Finding the biaxial strain in the (100) plane that gives Sb3As (Cm) a chosen volume per atom

The aim here is to find the biaxial strain in the (100) plane at which the volume per atom of Sb3As (Cm) reaches 31.552 Å³, to within 0.050 Å³. This was done with calculations using rVV10 in the unnamed code. For this part of the report, the only settings that could be modelled were -1, -0.5, 0, +0.5 and +1 %.

Starting at 0 % gives a value of 31.171 Å³. It is known that stretching a crystal usually gives it more volume. As the result up to this point was too low, this pointed towards +1 %, which gave 31.656 Å³. The target lies between the results at 0 % and +1 %, so the next run was at +0.5 %, between the two. It gives 31.428 Å³. No setting gave a result within the tolerance. The target of 31.552 Å³ lies between the results for +0.5 % and +1 %, which are neighbouring settings, but neither is close enough. The nearer of the two is +1 %, with 31.656 Å³, and a straight line between the two results reaches the target at about +0.77 %.